**Crystals that contain nickel and their bulk moduli: finding a match**

The question is which of 13 crystals that contain nickel has a bulk modulus of 172.4 GPa, within 7.0 GPa. We calculate the bulk modulus with MACE-MPA-0 in MACE, one candidate at a time. We can start from what earlier calculations tell us, namely the volume per atom of each candidate:

| candidate | structure | volume per atom (Å³) |
|---|---|---|
| Ni2PtRu3Si3 | Amm2 | 12.6 |
| InNi2Ag | P4/mmm | 14.8 |
| FeCo2Ni2W3 | Cmm2 | 12.6 |
| NiCuAuSn | Pmn2_1 | 15.5 |
| Al5Ni2 | R-3m | 14.2 |
| AlNi2As | Pmn2_1 | 13.5 |
| FeNiPd2 | P4/mmm | 13.7 |
| Al4NiPtRu2 | P4/mmm | 13.4 |
| In3CoNi2 | Cmmm | 17.6 |
| LaNi4Pd | Cmmm | 15.4 |
| LuCo4Ni | P-6m2 | 13.5 |
| NiPtRu2 | Pmmm | 13.7 |
| CoNiB2 | Pmn2_1 | 7.9 |

Earlier results for crystals that contain nickel show that those with a larger volume per atom mostly have a lower bulk modulus. That gives us a way to choose the next candidate.

Let's begin with NiCuAuSn. Its bulk modulus is 121.3 GPa. Too low. We go to a smaller volume per atom and take FeNiPd2, whose volume per atom is 13.7 Å³. That gives 171.8 GPa. So the answer is FeNiPd2, with 171.8 GPa. It took two runs to get there.